We look for the pressure that gives CdHgS2 (P3m1) a density of 6.61 g/cm³, within 0.03 g/cm³. Each run is a PBEsol calculation in Quantum ESPRESSO. Runs were possible at a fixed set of settings only. These were 0, 2, 4 and 6 GPa.

The search begins at 0 GPa, with a result of 6.23 g/cm³. The search tries 2 GPa next and gets 6.42 g/cm³. The reason for this choice is simple. The value was too low, and pressure raises the density.

Draw a straight line through the last two points. It reaches the target near 4.0 GPa. At 4 GPa, the nearest option, the result is 6.59 g/cm³. That meets the target of 6.61 g/cm³, so the search is over.